The goal is a change in volume per atom of −1.083 % for MgCoO2 (R-3m), within 0.100 %. We vary the pressure and calculate with PBEsol in the unnamed code. Calculations are available only at 2, 4, 6 and 8 GPa.

At 8 GPa, the result is −3.896 %. The search began at an end of the available settings. That result falls short of the target. The next candidate is 6 GPa, on the only side left. It yields −3.000 %. A straight line through the last two runs reaches the target at about 1.7 GPa. The nearest available setting is 2 GPa. It gives −1.055 %. The target is reached within the tolerance. In total, three runs were made.